**Determination of the strain along [001] under uniaxial stress that gives Nb2O5 (C2/m) a specified band gap**

The aim is to determine at which strain along [001] under uniaxial stress the band gap of Nb2O5 (C2/m) reaches 2.367 eV, within 0.020 eV. This is addressed with calculations at the vdW-DF3-opt1 level in Quantum ESPRESSO. Calculations are available only at -1.2, 0, +1.2 and +2.4 %.

At 0 %, the starting point, the calculation gives 2.151 eV. The value lies below the target, but with only one point the direction in which to proceed is undetermined. A run at −1.2 % gives 2.035 eV.

A straight line through the last two runs reaches the target at about +2.2 %. The nearest available setting lies at +2.4 %, where the result is 2.356 eV. With this result inside the tolerance, the search is complete after three runs.